Which of 12 crystals that contain oxygen has a band gap of 2.1 eV, within 0.2 eV? I calculated the band gap with PBE+D2 in ABINIT, one candidate at a time. I used crystal structures that had already been relaxed with PBE. The table gives the mean atomic mass of each candidate, which I knew beforehand:

```
candidate,structure,mean atomic mass (u)
KO,P-62m,27.5
SiO2,C222_1,20.0
Mg3ZnO4,P4/mmm,25.3
SiO2,P3_221,20.0
SnO2,P6_222,50.2
SiO2,rutile,20.0
MgZrAl2O6,R32,26.5
MgAl2SiO6,P-6m2,20.2
ScAl3O6,R3,22.2
YAl3O6,R3,26.6
SiO2,P6_222,20.0
K3S2O,P3,32.9
```

For crystals that contain oxygen, earlier results show a clear tendency: a higher mean atomic mass mostly comes with a smaller band gap. I let this guide the choice.

1. I started with K3S2O, which gives 1.4 eV.
2. Falling short of the target, I turned to a crystal with a lower mean atomic mass, KO at 27.5 u. It gives 2.1 eV.

That value is what I was looking for, so the search ends with this crystal.